Selecting from crystals of the CsCl type by density of states near the Fermi level

Which of 16 crystals of the CsCl type has a density of states near the Fermi level of 0.79 states/eV per atom, within 0.05 states/eV per atom? The density of states near the Fermi level is calculated with PBE+rVV10L in VASP, one candidate at a time.

The following values of mean nearest-neighbour distance for the candidates come from earlier calculations.

| candidate | mean nearest-neighbour distance (Å) |
|---|---|
| WMo | 2.74 |
| TaRu | 2.74 |
| GaNi | 2.52 |
| RuSi | 2.54 |
| LaZn | 3.24 |
| AlNi | 2.50 |
| NiGe | 2.57 |
| TiRu | 2.66 |
| NbRu | 2.75 |
| AuPt | 2.78 |
| ZnNi | 2.50 |
| AlRu | 2.60 |
| ScRu | 2.77 |
| ScPt | 2.85 |
| FeCo | 2.45 |
| NbAg | 2.85 |

The choice rests on earlier results for crystals of the CsCl type, in which a larger mean nearest-neighbour distance mostly comes with a higher density of states near the Fermi level.

The first calculation, for ZnNi, gives 0.59 states/eV per atom.

Since the value is too low, AlRu follows, with its larger mean nearest-neighbour distance of 2.60 Å. The result is 0.81 states/eV per atom.

Its result matches the target of 0.79 states/eV per atom within the tolerance, and the search stops after two runs.